Search over pressure for CaO (rock salt), target shortest interatomic distance 2.399 Å within 0.003 Å, using PBEsol in the unnamed code. Only -2, -1, 0, 0.3, 0.7, 3, 5, 7.5 and 10 GPa are available as settings.

Run 1, at 0 GPa, gives 2.383 Å.

The value is too low. Since pressure usually brings the atoms closer together, the next setting is −2 GPa, which gives 2.398 Å. That meets the target of 2.399 Å within tolerance after two runs. Search complete.